At which share of C replaced by Ge does C (diamond) have a volume per atom of 15.6 Å³? A deviation of up to 2.0 Å³ is accepted. The search uses PBE calculations run in Quantum ESPRESSO. The set of accessible settings is limited to 0, 37.5, 50, 87.5 and 100 %.

The first setting is 50 %. It yields 12.2 Å³.
The result lies below the target. The direction of change is not yet known. A second run follows at 100 %. It gives 23.8 Å³.
Between 50 % and 100 % the result crosses the target. The run at 87.5 % falls in this interval. It yields 20.5 Å³.
The search ends without a match. The target, 15.6 Å³, falls between the results for 50 % and 87.5 %. These two settings are adjacent. Neither lies within the tolerance. The best result is 12.2 Å³, obtained with 50 %. Interpolating linearly gives about 65 %.